The goal is a density of 7.405 g/cm³, within 0.006 g/cm³, for WMo3Te4S4 (Pm), and the setting we vary is the biaxial strain in the (001) plane. All runs use PBE+D3(BJ) in VASP. Only the settings 0, +0.5, +1 and +1.5 % are available for runs, so the search is limited to these.

At +1.5 %, the first calculation yields 7.324 g/cm³. Our current value is too low. Physics points the way here: stretching a crystal usually lowers its density. Following that, we moved to +1 % and obtained 7.363 g/cm³.

A linear estimate based on the last two runs suggests about +0.46 %, so the next run is at +0.5 %, which comes out at 7.401 g/cm³. That is close enough to the target of 7.405 g/cm³, and no further runs are needed.